At which biaxial strain in its plane does the minimum direct gap of Cu2WS4 (single layer) come to 2.00 eV, within 0.01 eV? Calculations with WC, performed in Quantum ESPRESSO 7.5, are used to answer this. The crystal structures used here had previously been relaxed with r2SCAN. Calculations are available only at the following settings: 0, +1, +2 and +4 %.

The first run, at +2 %, gives 1.95 eV. The value is too low, and one run alone does not indicate the direction of change. A second run at +1 % gives 1.98 eV. Drawing a straight line through the two most recent results gives an estimate of about +0.3 %. At 0 %, the nearest setting available, the value is 2.00 eV. This is within the tolerance of the target, and the search ends.